**Searching among crystals of space group P4/nmm that contain fluorine for a given effective electron mass**

The question is which of 10 crystals of space group P4/nmm that contain fluorine has an effective electron mass of 0.32 mₑ to within 0.01 mₑ. The effective electron mass is obtained candidate by candidate from LDA calculations in GPAW.

Each candidate has already had its band gap calculated, and these earlier results are summarised below.

| candidate | band gap (eV) |
|---|---|
| BaBrF | 4.56 |
| BaCuSF | 1.44 |
| BaCuTeF | 0.77 |
| BaCuSeF | 1.29 |
| CaAgTeF | 1.37 |
| BaAgSF | 1.41 |
| BaIF | 3.66 |
| SrAgTeF | 1.33 |
| BaAgTeF | 1.53 |
| BaClF | 5.08 |

To decide which candidate to try, we rely on earlier results for crystals of space group P4/nmm that contain fluorine, in which those with a larger band gap mostly also have a larger effective electron mass.

We start with BaAgSF and obtain an effective electron mass of 0.34 mₑ. Since the result is above the target, we turn to a crystal with a smaller band gap, namely BaCuSeF (1.29 eV). It gives 0.41 mₑ. The result for BaCuSeF does not follow the expected trend and lies further from the target. So the band gap is not all that counts, and the search goes on. Since the result is above the target, we turn to a crystal with a smaller band gap, namely BaCuTeF (0.77 eV). It gives 0.32 mₑ. This crystal satisfies the target of 0.32 mₑ, which ends the search.